Mean nearest-neighbour distance of TaNbN2 (P-6m2) as a function of biaxial strain in the (10-10) plane

We want the biaxial strain in the (10-10) plane that brings the mean nearest-neighbour distance of TaNbN2 (P-6m2) to 2.1976 Å. A deviation of up to 0.0005 Å is accepted. The runs use PBEsol, in GPAW 26.7.0. Only a fixed set of settings is allowed: 0, +1.2, +2.4 and +3.6 %.

To begin, we take 0 %. This yields 2.1927 Å.

So far the value is too low. Since stretching a crystal usually moves its atoms apart, the search moves to +1.2 %. The result is 2.1975 Å. This is within the tolerance, so the search ends.